Which of 13 crystals that contain tellurium has a volume per atom of 26.79 Å³, within 0.40 Å³? The volume per atom is calculated with PBE in VASP 6.6.1, one candidate at a time.

Each candidate is listed with its mean atomic mass, which is known beforehand.

```
candidate         structure  mean atomic mass (u)
LiGaTe2                R-3m                 82.97
Sr2Zr2TeSe5            Amm2                 88.01
Sn2BiSb3Te8              Pm                130.89
Ga2TeS                 Ima2                 74.78
MoTe2O9               P-3m1                 41.26
MgCd3Te4               P3m1                108.99
Ag2Te          antifluorite                114.45
Zn6Te3SeS2             P31m                 76.51
MgZn3Te2S2             P3m1                 67.47
CsFeTe2                C2/c                110.99
Al2CdTe4             spinel                 96.68
Zn3Hg2TeSe2S2            Pm                 94.70
SnBiSbTe4             I-4m2                137.12
```

Among crystals that contain tellurium, those with a higher mean atomic mass have mostly been found to have a larger volume per atom as well. The choice is guided accordingly. The first crystal calculated is SnBiSbTe4, with a volume per atom of 35.14 Å³. Since the result is too high, a lower mean atomic mass is required. The candidate MgCd3Te4 (108.99 u) gives 35.83 Å³. For MgCd3Te4, the rule of thumb fails, as the result departs from the target. Other factors besides the mean atomic mass must play a part, and the search proceeds. As the value lies above the target, Ga2TeS is selected, having a lower mean atomic mass of 74.78 u. It gives 26.55 Å³. The search is ended here, since this crystal is the one sought. It was found after three runs.